### Which of the crystals of space group P4/mmm has the wanted bulk modulus

One at a time, 10 crystals of space group P4/mmm are calculated with LDA in GPAW until one has a bulk modulus of 229.4 GPa, within 6.0 GPa.

Each candidate has a known mean nearest-neighbour distance from earlier calculations. They are as follows.

```
candidate,mean nearest-neighbour distance (Å)
ZrHfGe2,2.6713
Sr2ZrPbO6,2.2138
Ba2ZrPbO6,2.2412
Ca2ZrPbO6,2.1977
Hg2Pd,2.7367
VPd,2.6298
ZrTaCN,2.2255
LaPdPb2,3.2328
Pb2SeS,2.9692
Al2CoIr,2.4786
```

For crystals of space group P4/mmm, earlier results link a larger mean nearest-neighbour distance with a lower bulk modulus in most cases. That trend steers the choice of candidate.

Starting with ZrHfGe2, the result is 130.1 GPa.

That is too low, so next comes a crystal with a smaller mean nearest-neighbour distance: ZrTaCN, at 2.2255 Å. It gives 318.0 GPa.

A straight line through the two latest results meets the target at a mean nearest-neighbour distance of about 2.4357 Å. Al2CoIr (2.4786 Å) is the nearest still untried, and it gives 233.3 GPa.

This is the crystal that was looked for, so the search ends here.